For In3Ru (P4_2/mnm), the task is to find the biaxial strain in the (001) plane at which the density equals 7.956 g/cm³ to within 0.010 g/cm³. The runs below are MACE-MPA-0 calculations done in MACE. The set of allowed settings is limited to 0, +1.2, +2.4 and +3.6 %.

The search begins with a run at 0 %, which gives 8.126 g/cm³. To correct a value that is too high, we use the fact that stretching a crystal usually lowers its density. This leads to +1.2 %, and the run gives 8.039 g/cm³. From the last two runs, a linear estimate gives about +2.3 %. The run at +2.4 %, the nearest setting available, yields 7.950 g/cm³. This is within the tolerance, so the search ends after three runs.